Calculations with r2SCAN (GPAW) were run on one candidate after the other to find which of 10 crystals that contain tin has a band gap of 3.34 eV, with a tolerance of 0.10 eV.

The table that follows gives the mean atomic mass of each candidate, known in advance.

```
candidate   structure  mean atomic mass (u)
WSnO5            I4mm                  54.6
Sn3Te2Se         C2/m                 115.1
SnSiO4           Pnc2                  35.1
Ba2SnPbS4        P2_1                  91.1
Na2SrSnS4       I-42m                  47.6
SiGeSn2          P2/c                  84.5
LiMgPdSn       P4/nmm                  64.1
InNi3Cu3Sn       Pmm2                  75.0
NaFeSn2O6        C2/c                  41.2
Si3Ge2Sn         Imm2                  58.0
```

In earlier results for crystals that contain tin, a higher mean atomic mass usually came with a smaller band gap. Candidates were selected with this in mind. The search opens with Na2SrSnS4, whose band gap comes out at 2.95 eV. Since the value is below the target, the next choice is NaFeSn2O6, whose mean atomic mass is lower at 41.2 u. The result is 1.64 eV. The result for NaFeSn2O6 moved away from the target, contrary to the rule of thumb, so the mean atomic mass is evidently not all that counts. Since the value is below the target, the next choice is SnSiO4, whose mean atomic mass is lower at 35.1 u. The result is 3.35 eV. Hence this crystal is the one being looked for, and no further candidates need to be examined.